At which thickness of a film with (001) faces does the minimum direct gap of BeO (P4_2/mnm) reach 5.87 eV, within 0.04 eV? We answer this with RPBE+D3 calculations in GPAW 26.7.0. A relaxation with PBEsol precedes these calculations and supplies the crystal structures. The search is limited to the settings 4, 6.7, 9.4 and 12.1 Å.

At 12.1 Å, the first calculation yields 6.10 eV. An extreme setting gives the first value, and that value is too high. The search therefore continues on the one remaining side with 9.4 Å, which returns 6.01 eV. The last step moved in the right direction but not far enough, so the next run goes further, to 6.7 Å. It gives 5.88 eV. That is within the tolerance, which ends the search after three runs.

All runs described above appear in the table below, in the order in which they ran.

```
thickness (Å)  minimum direct gap (eV)
12.1                              6.10
9.4                               6.01
6.7                               5.88
```